### A target Young's modulus among crystals that contain indium

Target: a Young's modulus of 161.2 GPa, within 6.0 GPa, among 13 crystals that contain indium. Candidates were calculated one by one with SevenNet-0 in SevenNet. From earlier calculations, the candidates have the following formation energies:

| candidate | formation energy (eV/atom) |
|---|---|
| In6AsP5 (R3) | −0.214 |
| InCu4Au (F-43m) | −0.002 |
| AlGa3InP5 (Imm2) | −0.420 |
| Hf6In5 (P6_3/mmc) | −0.132 |
| ZrInCN (P4/mmm) | −0.245 |
| AlIn3O6 (R32) | −1.909 |
| YAlIn2N4 (Cmmm) | −0.539 |
| Ba3SrIn4O10 (P1) | −2.106 |
| Sc3InO6 (R3) | −3.064 |
| La6InHgC2 (P4/mmm) | −0.362 |
| AlIn5P6 (Cm) | −0.282 |
| In3Cu2Au2Sn (Pmm2) | −0.093 |
| MgZnIn4O8 (F-43m) | −1.728 |

Going by earlier results for crystals that contain indium, candidates with a higher formation energy should mostly have a lower Young's modulus, so the choice is made on that basis. We began with AlIn5P6, which gives 75.2 GPa. Since the value falls short, we chose MgZnIn4O8, with a lower formation energy of −1.728 eV/atom, and obtained 129.4 GPa. Too low. A lower formation energy should help, so AlIn3O6 (−1.909 eV/atom) comes next, giving 163.6 GPa. This is the crystal sought, so the search ends here.